### Determination of the pressure that sets the minimum direct gap of CdTe (zinc blende)

For CdTe (zinc blende), the pressure is varied until the minimum direct gap equals 0.774 eV within 0.010 eV. Each run uses PW91 in Elk. The crystal structures were relaxed beforehand with PBEsol. The settings at which a run can be performed are 0, 1, 2 and 4 GPa, and no intermediate values are available.

The first run, at 0 GPa, gives 0.704 eV.

The first run used the outermost setting and gave a value that is too low. Only settings on one side remain, so the next run uses 2 GPa. It gives 0.835 eV.

A straight line through the last two runs reaches the target at about 1.1 GPa. The nearest available setting is 1 GPa, which gives 0.772 eV.

The value is within the tolerance. The search ends.